The aim is to identify, among 11 crystals that contain copper, a crystal whose longitudinal speed of sound is 4.454 km/s within 0.080 km/s. Calculations with MACE-MPA-0 in MACE 0.3.16 are performed on one candidate at a time.

The mean atomic mass of each candidate is already known and is listed in the following table.

| candidate | structure | mean atomic mass (u) |
|---|---|---|
| Cu3AgPt2 | Pm | 114.8 |
| AlCoCuRh | F-43m | 63.1 |
| Mn2Cu4SiGeS8 | Pm | 45.1 |
| Fe3Co2Cu7 | P-4m2 | 60.9 |
| AlCuW | Imma | 91.5 |
| InCuAg2 | P3m1 | 98.5 |
| Cu2HgSnSe3S | Cm | 89.4 |
| YCu | CsCl type | 76.2 |
| ScIn2Cu3O6 | C2/m | 46.8 |
| FeNiCuPd | Pmm2 | 71.1 |
| CoCu2Pt | P4mm | 95.3 |

Earlier results for crystals that contain copper show that those with a higher mean atomic mass mostly have a lower longitudinal speed of sound, and this tendency guides the choice of candidates. For ScIn2Cu3O6, the first candidate, the longitudinal speed of sound is found to be 5.359 km/s. Since the value exceeds the target, the search turns to a crystal with a higher mean atomic mass, namely YCu (76.2 u). The result is 4.443 km/s. With this value the search is complete, as this crystal meets the requirement.